### The pressure required for a target density in ScInN2 (P4/mmm)

The aim was to find the pressure for which the density of ScInN2 (P4/mmm) equals 6.25 g/cm³ within 0.01 g/cm³. All runs used PBE in SIESTA. Calculations are available only at the following settings: 0, 1.5, 3 and 4.5 GPa.

At 4.5 GPa, the calculation gives 6.41 g/cm³. Because pressure raises the density, a value that is too high indicates on which side the target lies. The next run was therefore made at 1.5 GPa and yielded 6.30 g/cm³.

The straight line through the last two points meets the target at roughly 0.1 GPa. We therefore ran 0 GPa, the nearest available setting, and obtained 6.25 g/cm³. The tolerance is thus satisfied, and the search terminates after three runs.

The complete set of runs is given in the following table, ordered as they were performed.

| pressure (GPa) | density (g/cm³) |
|---|---|
| 4.5 | 6.41 |
| 1.5 | 6.30 |
| 0 | 6.25 |